## Effective hole mass of crystals that contain yttrium: search for a target value

The aim was to find which of 11 crystals that contain yttrium had an effective hole mass of 0.7 mₑ, within 0.1 mₑ. The effective hole mass was calculated for one candidate at a time with vdW-DF-cx in SIESTA. Earlier calculations had already given the band gap of every candidate. These values are listed below.

| candidate | structure | band gap (eV) |
|---|---|---|
| YSc6InN8 | Cmmm | 0.390 |
| YClO | P4/nmm | 4.973 |
| Cs2Y2Hg2Se5S | Amm2 | 1.600 |
| CsYHgS3 | Cmcm | 2.116 |
| Y2ScAlN4 | Cmmm | 0.366 |
| La3YI4O4 | I4mm | 3.276 |
| LaYAl2Se6 | R32 | 0.731 |
| CsYHgSe3 | Cmcm | 1.539 |
| LaYScAlO6 | R3 | 4.322 |
| YScIn2N4 | R3m | 1.070 |
| Cs2Y2Hg2Se3S3 | Cm | 1.735 |

The choice was guided by earlier results for crystals that contain yttrium, in which a larger band gap mostly went with a larger effective hole mass.

The first candidate was YScIn2N4, with an effective hole mass of 0.4 mₑ.

The value was below the target. A larger band gap was needed, and CsYHgS3, at 2.116 eV, gave 0.6 mₑ.

Its result matched 0.7 mₑ within the tolerance, which made it the crystal looked for.